At what biaxial strain in the (0001) plane is the strain normal to the plane of Cd2TeSe (R3m) 1.3 %, to within 0.2 %? We find out with PBE calculations in VASP. Runs are possible only at -3, -1.5, +1.5 and +3 %.

We start at -3 % and get 2.5 %. The current result is too high. It is known that a crystal that is stretched in a plane usually gets thinner across it. This points to +1.5 %, which gives -1.2 %.

A linear estimate places the target at about -1.5 %. Since -1.5 % is the nearest available setting, the next run uses it and gives 1.2 %. This lies within the tolerance, so the search ends after three runs.